### Screening crystals that contain tin by band gap

The task is to find which of 12 crystals that contain tin has a band gap of 3.139 eV, give or take 0.100 eV. Each candidate is calculated in turn with PBEsol, using GPAW 26.7.0 with local orbitals.

The mean atomic mass needs no new calculation, since it is known for every candidate. Here it is.

\begin{tabular}{lrr}
\hline
candidate & structure & mean atomic mass (u) \\
\hline
HfSnPb2O6 & P4/mmm & 80.76 \\
SiGe6Sn & Cm & 72.82 \\
Si3SnO8 & C2/m & 27.58 \\
SnSiO4 & Cmmm & 35.13 \\
HfSi2Ge2Sn3O16 & C2 & 41.33 \\
SnO2 & I4\_1/amd & 50.24 \\
GeSnO2 & P2\_1/m & 55.83 \\
Ag3Au3Sn2 & Pm & 143.99 \\
SiGeSn2Se8 & P-1 & 80.83 \\
SnF2 & P2\_12\_12\_1 & 52.24 \\
WSnO5 & I4mm & 54.65 \\
ZrTiSn2O6 & Pmm2 & 47.25 \\
\hline
\end{tabular}

Earlier results for crystals that contain tin show that those with a higher mean atomic mass mostly have a smaller band gap. This trend guides the choice among the candidates.

The calculation for Ag3Au3Sn2, the first candidate, gives 0.000 eV. Too low, so we move to a lower mean atomic mass. The choice is WSnO5, whose mean atomic mass is 54.65 u, and its result is 1.985 eV. The last result lies below the target, which calls for a lower mean atomic mass. The candidate SnSiO4, at 35.13 u, yields 1.839 eV. The result for SnSiO4 moved away from the target, against the rule of thumb, so the mean atomic mass is not all that counts. The search goes on. Since the value falls short, the search moves to Si3SnO8, whose mean atomic mass of 27.58 u is lower. It gives 3.081 eV. The target of 3.139 eV has now been reached closely enough, and this crystal ends the search after four runs.